**Finding a wanted longitudinal speed of sound among crystals that contain silicon**

This search asks which of 11 crystals that contain silicon has a longitudinal speed of sound of 6.76 km/s to within 0.09 km/s. Candidates are calculated one by one with PET-OMat-S, using UPET 0.3.1.

For each candidate the volume per atom is already known from earlier calculations:

| candidate | structure | volume per atom (Å³) |
|---|---|---|
| Si5Pb | P-1 | 23.216 |
| TmFe2SiGe | I4mm | 15.178 |
| Mn8Co4Si3Ge | P-43m | 11.326 |
| Ni2Mo3Si10 | I4/mmm | 14.651 |
| Ni2Ru2SiGe | P3m1 | 12.503 |
| HfVCo4Si4 | Cmmm | 12.949 |
| CoPdPt2Si4 | Pm | 14.345 |
| LaCeAl2Si2 | Imm2 | 22.202 |
| NiPdIrSi6 | Imm2 | 14.943 |
| HfTaCo4Si4 | Cmmm | 13.056 |
| BeAl2SiN4 | I-42m | 9.588 |

Earlier results for crystals that contain silicon show that those with a larger volume per atom mostly have a lower longitudinal speed of sound. This guides the choice of candidates. The first candidate is HfVCo4Si4, and its longitudinal speed of sound comes out as 6.32 km/s. The result is below the target. Next is Mn8Co4Si3Ge, with a smaller volume per atom of 11.326 Å³, which gives 6.72 km/s. The search ends here, since this crystal is the one sought.